**Search among crystals that contain antimony for a given density**

This search covers 11 crystals that contain antimony, and the aim is a density of 5.2 g/cm³ within 0.1 g/cm³. Candidates are calculated one by one with PET-OMAD-S in UPET.

For every candidate, the known mean atomic mass is given in the following table.

| candidate | structure | mean atomic mass (u) |
|---|---|---|
| InAlSb2 | P3m1 | 96.3 |
| Al2Ga2In4Sb3As5 | Pm | 87.0 |
| La4Sb3P | Pm-3m | 119.0 |
| B6Sb | R-3m | 26.7 |
| Al4Ga2Sb3As3 | Cm | 69.8 |
| Cu3SbS4 | I-42m | 55.1 |
| Ga6InSb7 | R3m | 99.0 |
| ScAl2BSb4 | P3m1 | 74.6 |
| Cs2CuSbBr6 | P4/mmm | 93.1 |
| Ag3Sb | P6_3/mmc | 111.3 |
| AlGa2Sb3 | P3m1 | 88.6 |

Guiding the choice is a trend seen in earlier results for crystals that contain antimony, where a higher mean atomic mass mostly goes with a higher density. The first candidate is La4Sb3P, with a density of 6.1 g/cm³. The value lies above the target, so the search turns to a lower mean atomic mass and takes Ga6InSb7, at 99.0 u. This gives 5.6 g/cm³. Linear estimation from the last two results suggests a mean atomic mass of about 83.0 u. With 87.0 u, Al2Ga2In4Sb3As5 is the nearest candidate left. It yields 5.2 g/cm³. This crystal is the one the search was looking for, found after three runs.